Among 8 crystals of three elements, the workflow seeks one with a volume per atom within 0.7 Å³ of 14.5 Å³, calculating the volume per atom with PET-OMat-S in UPET for one candidate at a time.

The following table gives the mean atomic mass of every candidate, known in advance.

\begin{tabular}{lrr}
\hline
candidate & structure & mean atomic mass (u) \\
\hline
Ti3Al2Mo3 & R32 & 60.7 \\
La2Ir2I & P6\_3/mmc & 157.8 \\
CoNi3N & R3m & 49.8 \\
Hf2SnO6 & C2 & 63.5 \\
Nb3MoN4 & P-6m2 & 53.8 \\
V3Fe3Co2 & P-4m2 & 54.8 \\
ZrSn3O8 & P2 & 47.9 \\
Cs2Ni3Se4 & Fmmm & 84.2 \\
\hline
\end{tabular}

Earlier results for crystals of three elements indicate that those with a higher mean atomic mass mostly have a larger volume per atom, and the search uses this. Starting with Nb3MoN4, the result is 10.9 Å³. Next, with a higher mean atomic mass: Hf2SnO6 (63.5 u), giving 23.8 Å³. The last two results give a linear estimate of about 56.5 u for the mean atomic mass, so V3Fe3Co2, at 54.8 u, is next. It gives 11.8 Å³. The linear estimate from the last two results is a mean atomic mass of about 56.8 u. The closest candidate left is Ti3Al2Mo3, at 60.7 u, which gives 15.8 Å³. The search ended without a match. Based on the results so far and the search rule, the wanted crystal should have a mean atomic mass between 54.8 u and 60.7 u, but no untried candidate falls in that range. The closest result was that of Ti3Al2Mo3, at 15.8 Å³.